**Target volume per atom for YPtBi (half-Heusler): search over strain along [111] under uniaxial stress**

The question for YPtBi (half-Heusler) is which strain along [111] under uniaxial stress gives a volume per atom of 25.581 Å³ within 0.020 Å³. Runs with PBE in VASP settle it. The available runs cover -2, -1, 0, +1 and +2 % and no other settings.

At +1 %, the first result is 25.676 Å³. The current result is too high, and stretching a crystal usually gives it more volume. The search accordingly continues with -1 % and obtains 25.474 Å³. From the last two runs, a linear estimate gives +0.1 %. At 0 %, the closest available setting, the result is 25.574 Å³. That meets the target of 25.581 Å³ within the tolerance. The search ends after three runs.